Here I determine the biaxial strain in the (001) plane at which Co3Cu3Pt2 (P4mm) reaches a mean nearest-neighbour distance of 2.507 Å, within 0.002 Å, by calculation with SevenNet-l3i5 in SevenNet. I can only carry out calculations at -3, -2, -1 and 0 % and at no other setting.

Starting at 0 %, I get 2.544 Å. -2 % is the next setting I try, because the value is too high and stretching a crystal usually moves its atoms apart. It yields 2.525 Å. A linear estimate from the last two runs puts the target at about -3.9 %. I use the nearest setting, -3 %, and obtain 2.506 Å. With this I have met the target of 2.507 Å after three runs.